## Biaxial strain in the (0001) plane required for a target mean nearest-neighbour distance of Ti2NbN3 (P-3m1)

The biaxial strain in the (0001) plane is sought at which Ti2NbN3 (P-3m1) has a mean nearest-neighbour distance of 2.139 Å within 0.001 Å. Each run is a PBEsol calculation in VASP 6.6.1. Settings other than 0, +0.8, +1.6 and +2.4 % are not available.

Starting at 0 % gives 2.116 Å.

The current value is too low. It is known that stretching a crystal usually moves its atoms apart, so the search moves to +1.6 % and obtains 2.131 Å.

A linear estimate from the last two runs puts the target near +2.45 %. The closest setting available is +2.4 %, which gives 2.139 Å.

This meets the target within the tolerance, and no further runs are needed.